## Finding a crystal with a chosen density among crystals of space group Pc that contain phosphorus

The goal is a density of 5.00 g/cm³, within 0.20 g/cm³, found among 9 crystals of space group Pc that contain phosphorus. The density of each candidate is calculated in turn with PET-OMAD-S in UPET 0.3.1.

For guidance, here is the known mean atomic mass of each candidate.

```
candidate       mean atomic mass (u)
Al3Ga3Sb2As2P2                 62.12
Ta2PN2Cl                       76.06
TaNbP2                         83.95
Nb2AsP                         72.93
Os2P2NCl                       81.98
Cd2Sn2AsP3                     78.76
Cu3PS4                         43.73
Ta2AsP                        116.95
Ga4As3P                        66.83
```

We can use a trend seen before in crystals of space group Pc that contain phosphorus: a higher mean atomic mass mostly comes with a higher density. It points to the next candidate.

We start with Ta2AsP and get 11.94 g/cm³. That is too high, so next is a crystal with a lower mean atomic mass. This is Ga4As3P, at 66.83 u, and it gives 5.04 g/cm³. This is the crystal we were looking for, so the search stops here.